**Finding the biaxial strain in the (100) plane that gives PbTiO3 (P4mm) a desired density**

This section seeks the biaxial strain in the (100) plane at which PbTiO3 (P4mm) attains a density of 7.63 g/cm³, to within 0.02 g/cm³, using PBEsol as implemented in VASP. Calculations are available only at 0, +1.2, +2.4 and +3.6 %, so the answer can be given only in terms of these settings.

The first run, at 0 %, gives 8.00 g/cm³. The value obtained so far is too high, and since stretching a crystal usually lowers its density, the next run was placed at +1.2 %, which gave 7.88 g/cm³. The last two runs, joined by a straight line, suggest that the target lies at about +3.7 %. The next run therefore uses +3.6 %, the nearest setting available, and gives 7.64 g/cm³. This lies within the tolerance of the target, and the search therefore ends here.

The complete sequence of runs set out above is given in the table below, from the first calculation to the last.

| strain (%) | density (g/cm³) |
|---|---|
| 0 | 8.00 |
| 1.2 | 7.88 |
| 3.6 | 7.64 |